Question: which of 9 films with (11-20) faces reaches a surface energy of 1.73 J/m², within 0.06 J/m²? Candidates are taken one by one and calculated with PET-MAD-S 1.6 in UPET 0.3.1.

From previous calculations, the mean nearest-neighbour distances of the candidates are:

| candidate | crystal structure | film | mean nearest-neighbour distance (Å) |
|---|---|---|---|
| YAl2InN4(11-20) | R3m | 6.3 Å | 2.01 |
| SnGeSiC(11-20) | R3m | 3.7 Å | 2.00 |
| Zn2BeS3(11-20) | P3m1 | 7.3 Å | 2.16 |
| Al2InSb3(11-20) | P3m1 | 4.4 Å | 2.65 |
| AlGaSbP(11-20) | P3m1 | 4.1 Å | 2.37 |
| Al3GaO6(11-20) | R-3 | 9.7 Å | 1.80 |
| Si2GeC(11-20) | R3m | 6.7 Å | 1.99 |
| Sr2IBrCl2(11-20) | R3m | 9.6 Å | 2.94 |
| KSr2AsI2(11-20) | P-6m2 | 4.5 Å | 3.16 |

The choice is guided by a trend seen earlier for films with (11-20) faces. Those with a larger mean nearest-neighbour distance mostly show a lower surface energy.

For Si2GeC(11-20), the first candidate, the result is 0.71 J/m². That is below the target, so the next candidate has a smaller mean nearest-neighbour distance: Al3GaO6(11-20), at 1.80 Å. It gives 1.78 J/m². This crystal is the one that was looked for, so the search stops here.